We look for the biaxial strain in the (001) plane at which MgF2 (rutile) has a band gap of 6.65 eV, within 0.02 eV. All runs use PW91 in PySCF 2.15.1. The structures used here had been relaxed with PBE. Only the settings -1.5, 0, +1.5 and +3 % are available for runs.

At 0 %, the first run gives 6.76 eV.

Too high. One point gives no direction, so the second run is at +1.5 %, giving 6.65 eV. The result meets the target of 6.65 eV within tolerance, and the search is complete.